## On the choice of biaxial strain in the (001) plane for a given in-plane stress of Ba2MgWO6 (Fm-3m)

The question addressed is which biaxial strain in the (001) plane brings the in-plane stress of Ba2MgWO6 (Fm-3m) to -4.12 GPa, within 0.40 GPa. Answers are obtained from PBEsol calculations carried out in VASP 6.6.1. Calculations are available only at the following settings: -1.6, -0.8, +0.8 and +1.6 %.

The search begins at +0.8 %, where the result is 1.84 GPa. The result up to this point is too high. Given that more stretching needs more tensile stress, the setting -0.8 % is examined next. It gives -2.02 GPa.

According to a linear estimate based on the last two runs, the target should be met at about -1.67 %. At -1.6 %, the nearest setting that can be used, the result is -4.25 GPa. This value satisfies the tolerance, and the search therefore ends.